### Crystals of space group P2_12_12 and their band gaps: finding a match

The goal is a band gap of 1.067 eV, with a tolerance of 0.100 eV, among 10 crystals of space group P2_12_12. We work through them one by one with PBE calculations in VASP 6.6.1. Each candidate's mean nearest-neighbour distance is already known from earlier calculations, and the table shows them.

| candidate | mean nearest-neighbour distance (Å) |
|---|---|
| WMoC | 2.1065 |
| ZrTiO4 | 1.9671 |
| HfTiO4 | 1.9649 |
| LuSbO4 | 2.0297 |
| FeRuSb4 | 2.5980 |
| ZrSiO4 | 1.8252 |
| ZrHfO4 | 2.0513 |
| GeSnO4 | 1.9450 |
| ZrTiS4 | 2.3922 |
| HfSnO4 | 2.0509 |

We can lean on what is known for crystals of space group P2_12_12. There, those with a larger mean nearest-neighbour distance have mostly shown a smaller band gap, and this guides the choice.

For the first run we take FeRuSb4 and get 0.000 eV. Since that's too low, we look for a smaller mean nearest-neighbour distance. For WMoC the mean nearest-neighbour distance is 2.1065 Å, and the result is 0.000 eV. We're under the target, so the next candidate should have a smaller mean nearest-neighbour distance. GeSnO4 has 1.9450 Å, and it comes out at 1.031 eV. This result falls within the tolerance, which makes this crystal the one being looked for.